For Li6SeC (P-6m2), the pressure that gives a mean nearest-neighbour distance of 2.143 Å within 0.005 Å is determined with r2SCAN, using VASP 6.6.1. Calculations can be carried out at 0, 3, 6 and 9 GPa and at no other settings.

The search is started at 0 GPa, where 2.171 Å is obtained. The value obtained so far is too high. Since pressure usually brings the atoms closer together, 3 GPa was run next, and 2.142 Å was obtained. The tolerance is met, and the search is concluded after two runs.